### Screening crystals that contain potassium for elastic constant C12

The task is to find a crystal with an elastic constant C12 of 29 GPa, within 2 GPa, among 11 crystals that contain potassium. The elastic constant C12 of each candidate is computed separately with PBE in CP2K 2026.2. For each candidate, the mean nearest-neighbour distance from earlier calculations is:

<table>
<tr><th>candidate</th><th>mean nearest-neighbour distance (Å)</th></tr>
<tr><td>KTlBr2 (P-3m1)</td><td>3.367</td></tr>
<tr><td>KLuS2 (R-3m)</td><td>2.834</td></tr>
<tr><td>KSn2AsBr2 (P-6m2)</td><td>3.141</td></tr>
<tr><td>RbKCd2F6 (Fm-3m)</td><td>2.438</td></tr>
<tr><td>RbKCu2F6 (Fm-3m)</td><td>2.233</td></tr>
<tr><td>KYS2 (R-3m)</td><td>2.876</td></tr>
<tr><td>KAgO (half-Heusler)</td><td>2.661</td></tr>
<tr><td>KTlI2 (P-3m1)</td><td>3.588</td></tr>
<tr><td>KTlCl2 (P-3m1)</td><td>3.216</td></tr>
<tr><td>K2AlAgCl6 (Fm-3m)</td><td>2.639</td></tr>
<tr><td>K2NbSbO6 (Fm-3m)</td><td>2.179</td></tr>
</table>

The choice is guided by a trend seen in earlier results for crystals that contain potassium: a larger mean nearest-neighbour distance mostly comes with a lower elastic constant C12.

The first candidate is KTlBr2. Its elastic constant C12 comes out as 11 GPa. The result is below target, so a smaller mean nearest-neighbour distance is called for. KLuS2 has 2.834 Å and comes out at 24 GPa. From the last two results, a linear estimate gives a mean nearest-neighbour distance of roughly 2.629 Å. Among the candidates left, K2AlAgCl6 is nearest with 2.639 Å. The result is 20 GPa. K2AlAgCl6 does not follow the expected trend, and its result lies further from the target. Factors other than the mean nearest-neighbour distance play a part. We continue. Since the value is too low, I choose a crystal with a smaller mean nearest-neighbour distance, namely RbKCd2F6 at 2.438 Å. Its result is 29 GPa. This crystal is the one sought, and the search ends.